Among 13 crystals that contain nickel, the one with a formation energy of -0.49 eV/atom is to be found, to within 0.02 eV/atom. The candidates are calculated one at a time in SevenNet 0.13.0 with SevenNet-l3i5.

For each candidate, the mean nearest-neighbour distance has been calculated before. The values are as follows.

| candidate | mean nearest-neighbour distance (Å) |
|---|---|
| Co2NiSn (P4/mmm) | 2.63 |
| TiAl3Ni3W (R3m) | 2.48 |
| NiMo2B2 (Immm) | 2.09 |
| Al6Ni5Cu (Cmmm) | 2.49 |
| NiPd (Fd-3m) | 2.67 |
| Cr3NiSb4 (P-3m1) | 2.71 |
| MgNi (CsCl type) | 2.63 |
| NiAs (P6_3/mmc) | 2.36 |
| Ni3PtSiPb (P3m1) | 2.42 |
| MnNiBi2 (P-3m1) | 2.75 |
| Ni2Pt (Immm) | 2.58 |
| Mn2Ni2Te2SeS (P3m1) | 2.52 |
| In3Ni2Cu3Pd4 (P3m1) | 2.61 |

Earlier results for crystals that contain nickel show that those with a larger mean nearest-neighbour distance mostly have a higher formation energy. This is used to guide the choice of the next candidate.

The calculation is first made for Co2NiSn, giving -0.02 eV/atom.

The value is too high. The next candidate is therefore NiAs, whose mean nearest-neighbour distance of 2.36 Å is smaller, and -0.07 eV/atom is found for it.

The result lies above the target. For this reason NiMo2B2 is taken next, as its mean nearest-neighbour distance is smaller (2.09 Å). A value of -0.52 eV/atom is obtained.

The search ends without a match. From the results obtained so far and the rule used to guide the search, the wanted crystal is expected to have a mean nearest-neighbour distance between 2.09 Å and 2.36 Å, but none of the untried candidates falls in that range. The closest result, -0.52 eV/atom, was obtained for NiMo2B2.